# Screening films that contain chromium by maximum atomic spin moment

Among 9 films that contain chromium, one with a maximum atomic spin moment of 1.4 μB is sought. The tolerance is 0.1 μB. Candidates are calculated one after the other with PBEsol in the unnamed plane-wave code. For each candidate, the mean nearest-neighbour distance is known from previous calculations. The table collects these values.

\begin{tabular}{lrrr}
\hline
candidate & crystal structure & film & mean nearest-neighbour distance (Å) \\
\hline
VCrAs2(110) & Pmc2\_1 & 14.4 Å & 2.378 \\
ZrCrCN(11-20) & P3m1 & 4.5 Å & 1.989 \\
Ti3V10Cr2C10(11-20) & – & 7 Å, Cr at the surface & 1.956 \\
BaCr2As2(101) & I4/mmm & 11.4 Å & 2.565 \\
CrB2(10-11) & P6/mmm & 3.9 Å & 1.816 \\
Ti2Cr2Sb3P(10-10) & – & 14 Å, P at the surface & 2.615 \\
VCr2As2I2(001) & C2/m & 12.2 Å & 2.550 \\
Sr2CrO4(001) & I4/mmm & 18.8 Å & 2.081 \\
Ti2Cr2Sb3As(10-10) & – & 14 Å, As at the surface & 2.644 \\
\hline
\end{tabular}

The candidates are films that contain chromium. For such films that contain chromium, earlier results link a larger mean nearest-neighbour distance with a larger maximum atomic spin moment in most cases. The choice relies on this link.

CrB2(10-11) is calculated first. Its maximum atomic spin moment is 0.7 μB. The result is below the target. So a crystal with a larger mean nearest-neighbour distance comes next: Sr2CrO4(001), at 2.081 Å. It yields 1.5 μB. It matches the target of 1.4 μB. The search stops after two runs.